Determination of the biaxial strain in the (0001) plane that gives GaAlN2 (P3m1) the required minimum direct gap

At which biaxial strain in the (0001) plane does GaAlN2 (P3m1) attain a minimum direct gap of 3.880 eV, within a tolerance of 0.010 eV? Calculations with HSE06@PBE in GPAW 26.7.0 are used to answer this. The geometries were taken from an earlier relaxation carried out with PBE. The set of admissible settings is restricted to -2, -1, 0, +1 and +2 %.

A first calculation is carried out at -2 %. It gives 3.970 eV.

With the first run placed at the limit of the range and its value above the target, the choice of direction is fixed. The workflow proceeds to 0 %, for which the result is 3.881 eV.

The result matches the target within the tolerance, and the workflow stops after two runs.